The question is which of 12 crystals of space group Cm that contain nitrogen has a Young's modulus of 60.6 GPa, to within 10.0 GPa. Candidates are calculated one after the other with PET-MAD-S 1.6 in UPET 0.3.1.

The starting point is the formation energy of each candidate, taken from earlier calculations. The table lists them.

```
candidate    formation energy (eV/atom)
ZrHf5C5N                        -1.2937
VW2CN2                          -0.6194
TaNb3N5                         -1.2694
In6Sb2As2PN                     -0.1643
HfTi5CN5                        -1.8456
AlIn5As2N4                      -0.1936
YAl3In4N8                       -0.8052
AlGa5As3P2N                     -0.4267
Y3Sc3AlN7                       -1.9071
Zr3Hf3CN5                       -1.7918
ZrHf2TiN4                       -1.9375
AlInSbN                         -0.2611
```

In crystals of space group Cm that contain nitrogen, the Young's modulus and the formation energy have mostly varied in opposite directions in earlier results. The search relies on this tendency when choosing candidates.

Y3Sc3AlN7 is calculated first. The result is 286.7 GPa.

Since the result is too high, a candidate with a higher formation energy is chosen. YAl3In4N8 has a formation energy of -0.8052 eV/atom and gives 172.6 GPa.

The target lies below this value. The next crystal should have a higher formation energy, and AlInSbN, at -0.2611 eV/atom, is chosen. Its result is 64.3 GPa.

With this result the sought crystal is found. The search is complete.